Which of 8 crystals that contain tantalum has a degree of spin polarisation near the Fermi level of 26.0 %, within 3.0 %? Degree of spin polarisation near the Fermi level is calculated one candidate at a time with SCAN in VASP 6.6.1. Relaxation of the structures was done earlier, with PBEsol.

Each candidate with its known mean atomic mass:

<table>
<tr><th>candidate</th><th>structure</th><th>mean atomic mass (u)</th></tr>
<tr><td>TaVSe5</td><td>I4mm</td><td>89.5</td></tr>
<tr><td>Ta2VRu3Si3</td><td>Amm2</td><td>88.9</td></tr>
<tr><td>TaNbCo4</td><td>F-43m</td><td>84.9</td></tr>
<tr><td>TiTaN2O</td><td>Fmmm</td><td>54.6</td></tr>
<tr><td>TaMnSi2Pb2</td><td>C2/m</td><td>117.7</td></tr>
<tr><td>TaRuPb2O6</td><td>P4/mmm</td><td>79.2</td></tr>
<tr><td>Sr2TaRuO6</td><td>P4/mmm</td><td>55.3</td></tr>
<tr><td>TiTaO4</td><td>Cmmm</td><td>48.8</td></tr>
</table>

Earlier results for crystals that contain tantalum show that those with a higher mean atomic mass mostly have a lower degree of spin polarisation near the Fermi level. This guides the choice.

First candidate: TiTaN2O, degree of spin polarisation near the Fermi level 97.4 %.

This is too high, so a crystal with a higher mean atomic mass is taken next: TaMnSi2Pb2, whose mean atomic mass is 117.7 u. It gives 25.1 %.

That meets the target. The search ends with this crystal after two runs.